## Which of the crystals that contain tungsten has the required mean nearest-neighbour distance

Our task is to find, among 13 crystals that contain tungsten, a crystal whose mean nearest-neighbour distance equals 2.1301 Å within 0.0300 Å. Calculations with r2SCAN in VASP 6.6.1 are carried out for one candidate at a time. Each candidate's mean atomic mass is known already, and the table below lists it.

```
candidate          mean atomic mass (u)
WMoO5 (I4mm)                       51.4
WPb2TeO8 (I-4)                     71.2
KWN2F (P4/mmm)                     54.0
W3MoSi7Ge (Cm)                     76.4
WSO2 (P4/mmm)                      62.0
WMoSi4 (I4_1/amd)                  65.4
TiNb2WO8 (Pm)                      45.5
Hf2VWC4 (C2/m)                     80.0
Zr2VWN4 (Cm)                       59.2
TiWSiGe (Pmm2)                     83.1
BaSrZnWO6 (F-43m)                  57.0
WSiC (I4mm)                        74.6
Nb5W3 (Cmm2)                      127.0
```

The choice is guided by a tendency seen in earlier results for crystals that contain tungsten: a higher mean atomic mass mostly goes with a larger mean nearest-neighbour distance.

For Zr2VWN4, the first candidate, the mean nearest-neighbour distance is found to be 2.1658 Å. Since the value is too high, the next candidate should have a lower mean atomic mass. We choose BaSrZnWO6 (57.0 u), which gives 2.1288 Å. The value is within the tolerance of the target, and this crystal is the one sought.